**Crystals that contain beryllium: screening by density**

This entry searches 12 crystals that contain beryllium for a density of 2.084 g/cm³, allowing a deviation of 0.200 g/cm³. Each candidate is calculated separately with PBE in VASP 6.6.1.

Known in advance for all candidates is the mean atomic mass, as listed here:

| candidate | mean atomic mass (u) |
|---|---|
| BeSn2S3 (Cmmm) | 57.10 |
| Be2SeO2 (P4/mmm) | 25.80 |
| ZnBe2Te5 (I4/mmm) | 90.18 |
| BeCdO2 (P6_3/mmc) | 38.36 |
| BeTe2 (Ibam) | 88.07 |
| Be2Bi (cubic Laves) | 75.67 |
| Be2S (P-6m2) | 16.69 |
| BeP (P3_2) | 19.99 |
| Be3AgS4 (I-43m) | 32.89 |
| KBe2Br (Cmmm) | 34.26 |
| BeS (P4mm) | 20.54 |
| ZnBe2SO3 (P4mm) | 23.35 |

The selection is guided by a trend found earlier for crystals that contain beryllium: those with a higher mean atomic mass tend to have a higher density.

The first calculation concerns Be2Bi, and the result is 7.583 g/cm³. The value lies above the target. The search therefore turns to Be2S, whose mean atomic mass of 16.69 u is lower, and obtains 2.032 g/cm³. Its value lies within the tolerance, and this crystal is accordingly the one that was sought. The search required two runs.